What share of Sb replaced by As brings the density of Ga2SbP (P-4m2) to 4.82 g/cm³, within 0.01 g/cm³? This was settled by calculations with PBE, using the unnamed plane-wave code. Runs can only be carried out at the following settings: 0, 33.3, 66.7 and 100 %.

First, a run at 100 % was made, giving 4.58 g/cm³. Since the first run already used an extreme setting and its value came out too low, the search could only continue in one direction. The next run was made at 66.7 %, which gave 4.68 g/cm³.

A linear estimate from the last two runs puts the target at about 20 %, so the nearest setting available, 33.3 %, was used next. It gave 4.76 g/cm³. The last two runs, joined by a straight line, reach the target at about 8 %. The run at 0 %, the nearest available setting, gave 4.82 g/cm³. With this result the target of 4.82 g/cm³ is reached within the tolerance, and the search was ended after four runs.